A value of the biaxial strain in the (001) plane is looked for at which the density of Cu3Sn (Pmmn) lies within 0.010 g/cm³ of 9.197 g/cm³. The calculations are done in VASP 6.6.1 with PBEsol. Calculations can be run only at the following settings: 0, +1.2, +2.4 and +3.6 %.

To begin with, a calculation is made at 0 %. It gives 9.269 g/cm³.

A value that is too high has been obtained. As stretching a crystal usually lowers its density, the next run is made at +1.2 %. This run yields 9.194 g/cm³.

The result is close enough to the target, 9.197 g/cm³, and no further runs are needed. In total, two runs were made.

When the results of the runs are interpolated, a setting of about +1.15 % is found for exactly 9.197 g/cm³.